Screening crystals that contain tantalum by density of states near the Fermi level

Task: among 12 crystals that contain tantalum, find one with a density of states near the Fermi level of 0.99 states/eV per atom, within 0.03 states/eV per atom. I compute one candidate at a time, using PBE in FLEUR MaX-R8.1.

Each candidate with its known mean atomic mass:

```
candidate	mean atomic mass (u)
TiTaSi2 (P-6m2)	71
TaInS2 (P-6m2)	90
ZrTa3Si4 (Pmm2)	93
TaCoMo (P3m1)	112
TaInS2 (P6_3/mmc)	90
Ta3W (Cmmm)	182
TiTa2C3 (P-3m1)	74
TaRuW (P3m1)	155
HfTa2C3 (I4/mmm)	96
TaAlWMo (F-43m)	122
TaNbPt6 (P4/mmm)	181
Ta3W2C5 (Immm)	97
```

My choice follows earlier results for crystals that contain tantalum, in which the density of states near the Fermi level is mostly higher where the mean atomic mass is higher. I begin with TaInS2 (P-6m2) and get a density of states near the Fermi level of 0.36 states/eV per atom. Too low a result was obtained, and the next candidate, TaRuW, was picked for its higher mean atomic mass of 155 u. Its result is 0.98 states/eV per atom. Done: TaRuW, with 0.98 states/eV per atom.